Question: at which biaxial strain in the (010) plane does the mean nearest-neighbour distance of TiVSiGe (Pm) reach 2.5063 Å, within 0.0005 Å? Calculations with PBEsol in the unnamed code are used to answer it. Only the settings -1.6, -0.8, 0, +0.8 and +1.6 % are accessible to the calculations.

Starting point: -0.8 %, with a result of 2.5104 Å. Above target. To find the direction, the next run is made at 0 %, which gives 2.5077 Å.

Still short of the target, so the setting is pushed further to +1.6 %. Result: 2.5051 Å. A straight line through the last two runs reaches the target at about +0.86 %. The nearest available setting is +0.8 %, which gives 2.5064 Å. This meets the target of 2.5063 Å within the tolerance, and the search is complete after four runs.

The table below lists all runs described above in the order in which they were carried out.

```
strain (%)  mean nearest-neighbour distance (Å)
-0.8                                     2.5104
0                                        2.5077
1.6                                      2.5051
0.8                                      2.5064
```